So for MgZn2CdS4 (P3m1), we're looking for the thickness of a film with (11-20) faces where the minimum direct gap comes out at 2.45 eV, within 0.04 eV. The runs are revPBE, done in GPAW. One thing to know: the crystal structures came from an earlier relaxation with PBEsol. We can't pick any setting we like. We can run at 3.9, 5.9, 7.8 and 9.8 Å, and only there.

Let's begin at 3.9 Å. We get 3.19 eV. Too high at the extreme setting. So we can drop that end and look only the other way. 5.9 Å is next. The result is 2.70 eV. We're closer, but not there yet. Keep going, to 7.8 Å. That gives 2.61 eV. The value moved toward the target but stopped short. So we try 9.8 Å, further along. It gives 2.45 eV. Target met. At 9.8 Å the result is 2.45 eV, after four runs in total.